Locating the biaxial strain in the (100) plane at which GeSnS4 (I-4) reaches a target band gap

This section determines the biaxial strain in the (100) plane that gives GeSnS4 (I-4) a band gap of 3.291 eV, within 0.007 eV, from HSE06 calculations in the unnamed code. The available settings are limited to 0, +1.5, +3 and +4.5 %.

Our starting point is 0 %, with a result of 3.332 eV.

The result at the extreme setting exceeds the target, which leaves settings on a single side. Of these, +3 % is the next to run, and it returns 3.287 eV.

The result meets the target of 3.291 eV within the tolerance, so the search stops after two runs.